Dependence of the work function of YCl (single layer) on share of Cl replaced by F

At which share of Cl replaced by F does the work function of YCl (single layer) come to 3.403 eV, within 0.070 eV? This is determined from PBEsol calculations carried out in SIESTA. The set of settings at which runs are possible is limited to 0, 50, 75 and 100 %.

Starting at 50 %, the calculation returns 3.843 eV. This is too high, and a single run does not show in which direction to move. A second run is therefore made at 100 %, giving 3.076 eV. From a linear estimate based on the last two runs, the target lies at about 79 %. The next run is therefore made at 75 %, the nearest available setting, and gives 3.371 eV. The target, 3.403 eV, is thus reached within the tolerance after three runs.